# Determination of the strain along [110] under uniaxial stress at which ZrO2 (P4_2/nmc) attains a specified minimum direct gap

Calculations with GLLB-SC, carried out in GPAW, were used to determine the strain along [110] under uniaxial stress at which the minimum direct gap of ZrO2 (P4_2/nmc) equals 6.96 eV within 0.02 eV. Structural relaxation was carried out separately, with PBEsol, before the properties were computed. Results exist for the settings 0, +1, +2 and +3 % only. Intermediate settings were not computed.

At 0 %, the initial calculation yields 7.31 eV. A value that is too high at the outermost setting leaves only one direction open. This was the outcome of the first run, and the search continued with +1 %, which gave 7.20 eV. From the last two points, a linear estimate puts the target at roughly +3.2 %. The nearest setting is +3 %, where the result is 6.95 eV. The result is close enough to 6.96 eV, so no further runs are needed. The search took three runs.